At which share of Zn replaced by Hg does the volume per atom of ZnTe (zinc blende) come to 28.11 Å³, within 0.30 Å³? We answer this with calculations using PET-OMAD-S in UPET 0.3.1. We restrict the calculations to the settings 0, 25, 50, 75 and 100 %, since the setup admits no others.

Starting at 100 %, we find 34.67 Å³. The value from the first run is too high. That run used an extreme setting, so the search moves to the one side left open and tries 75 %. The result is 32.85 Å³. From a linear estimate through the last two points, the target lies at about 10 %. At the nearest setting, 0 %, we find 28.01 Å³. The value falls within the tolerance. We stop the search.